Problem: at which biaxial strain in the (001) plane does the strain normal to the plane of TiSi2 (Fddd) reach 0.487 %, within 0.050 %? We answer this with calculations using PBEsol in VASP. The calculations are limited to the settings -2, -1, +1 and +2 %.

Start with a run at +2 %. This gives -0.463 %. Physics helps here: a crystal that is stretched in a plane usually gets thinner across it. The current value is too low. So we move to +1 %. Its result is -0.236 %. A straight line through the last two runs reaches the target at about -2.2 %. The nearest available setting is -2 %. It gives 0.505 %. That is close enough to 0.487 %. No further run is needed.